## Dependence of the in-plane stress of Ba2ZrTiO6 (P4/mmm) on biaxial strain in the (110) plane

The question is at which biaxial strain in the (110) plane the in-plane stress of Ba2ZrTiO6 (P4/mmm) reaches 4.7 GPa, within 0.9 GPa. Calculations with rigid-ion Morse in LAMMPS 22 Jul 2025 answer it. Calculations are available only at -3, -1.5, +1.5 and +3 %, so the answer must be chosen from these settings.

A first calculation at −3 % yields −10.7 GPa. It is known that more stretching needs more tensile stress. The present value is too low, so the search moves to +1.5 % and obtains 4.1 GPa. The result is within the tolerance, which ends the search after two runs.